Among 15 crystals that contain oxygen, I looked for one with a mean nearest-neighbour distance of 1.823 Å to within 0.020 Å, running r2SCAN in VASP 6.6.1 on one candidate after the other.

The following list gives the mean atomic mass of each candidate, known in advance.

| candidate | structure | mean atomic mass (u) |
|---|---|---|
| TaNb3O8 | C222 | 48.97 |
| Sr2YFeO6 | Fm-3m | 41.60 |
| Hf2SiGeO8 | Imm2 | 48.81 |
| BaCaHf2O6 | Fm-3m | 63.04 |
| Cs2TaNbO6 | Fm-3m | 63.57 |
| AuO2 | I4_1/amd | 76.32 |
| CuO | P4_2/mmc | 39.77 |
| Li3Cu5O4 | C2 | 33.55 |
| SiPb2O4 | I4/mmm | 72.35 |
| YCu3Au2O6 | C2/m | 64.12 |
| Zr3HfO8 | P-43m | 48.35 |
| GaInCu2O4 | P2/m | 46.95 |
| ZrSnO4 | C2 | 45.66 |
| Na2InH4IO4 | P4/nmm | 29.64 |
| MgCd3O4 | P3m1 | 53.19 |

Earlier results for crystals that contain oxygen show that those with a higher mean atomic mass mostly have a larger mean nearest-neighbour distance. That guides the choice of the next candidate. The first candidate is ZrSnO4, with a mean nearest-neighbour distance of 1.944 Å. The result is above the target, so I moved to a crystal with a lower mean atomic mass, namely CuO at 39.77 u. It gives 1.936 Å. The last result lies above the target. Going to a lower mean atomic mass, the choice is Li3Cu5O4 with 33.55 u, giving 1.823 Å. The value is acceptably close to 1.823 Å, which makes this crystal the answer.